### Finding the biaxial strain in the (010) plane at which Ba2Sn3 (Immm) reaches a target mean nearest-neighbour distance

We determine at what biaxial strain in the (010) plane the mean nearest-neighbour distance of Ba2Sn3 (Immm) comes to 3.259 Å within a tolerance of 0.001 Å. The calculations are carried out with PBEsol in VASP 6.6.1. The setup permits computations at -0.8, 0, +0.8 and +1.6 %, and no further settings are included in the series.

At 0 %, the starting point of the search, the result is 3.251 Å.

As the current result is too low and stretching a crystal usually moves its atoms apart, the search continues on the side this indicates, with +0.8 %. That run gives 3.259 Å. The result therefore agrees with the target of 3.259 Å within the tolerance, and no further runs are needed.